The question here is at which biaxial strain in the (0001) plane the mean nearest-neighbour distance of BaSrTi2O6 (R3m) reaches 2.054 Å, within 0.001 Å. Calculations with PBEsol in VASP answer it. Since the calculations can only be done at -2, -1, 0, +1 and +2 %, the question really comes down to which of these settings gets closest.

I started at 0 %, which gives 2.063 Å. That lies above the target, and from one run there is no way to know the right direction. So I checked +1 %, and it gives 2.060 Å.

A straight line through the last two runs reaches the target at about +3.0 %. The nearest setting available is +2 %, which gives 2.054 Å. That is within the tolerance, so the search stops here.